One at a time, candidates from 9 crystals of three elements are calculated with r2SCAN+rVV10 in VASP 6.6.1, until one shows a minimum direct gap of 1.494 eV within 0.070 eV. The table below lists the formation energy of every candidate, taken from earlier calculations.

```
candidate  structure  formation energy (eV/atom)
SnPbO2          Pmma                     -1.3945
Sb2Te2Se        R-3m                     -0.1997
CdHgBr4        P-4m2                     -0.9226
ZnPbSe2           Cm                     -0.5391
AlB2N3          Cmcm                     -1.1445
Ru4Si3Ge          R3                     -0.5625
WGeO4           P2/c                     -1.8870
Pb4Se3S       P4/mmm                     -0.6786
Pb2TeSe       P4/mmm                     -0.5638
```

In earlier results for crystals of three elements, formation energy and minimum direct gap have mostly moved in opposite directions, a higher formation energy going with a smaller minimum direct gap. This helps decide which candidate to try.

1. For the first candidate, Pb4Se3S, the result is 0.524 eV.
2. Too low, so AlB2N3 is tried next, with a lower formation energy of -1.1445 eV/atom. Its result is 3.852 eV.
3. A linear estimate places the target at a formation energy of about -0.8144 eV/atom. The nearest candidate still available is CdHgBr4, with -0.9226 eV/atom, and its result is 2.083 eV.

The search ended without a match. Judging by the results so far and the rule that guided the search, the wanted crystal should have a formation energy between -0.9226 eV/atom and -0.6786 eV/atom, but none of the untried candidates falls in that range. The closest result was that of CdHgBr4, at 2.083 eV.